Aim: find the biaxial strain in the (001) plane at which GaP (zinc blende) has a volume per atom of 21.33 Å³, within 0.03 Å³. The runs use PBE in CP2K. Runs can only be done at -0.8, 0, +0.8 and +1.6 %. Nothing in between is available.

Starting at 0 %, the result is 20.95 Å³. Because stretching a crystal usually gives it more volume, and the current value is too low, +0.8 % is the setting to try next. It gives 21.14 Å³. By a linear estimate the target sits at about +1.60 %, so the next run is at the nearest available setting, +1.6 %. Result: 21.33 Å³. That is near enough to 21.33 Å³. Search finished after three runs.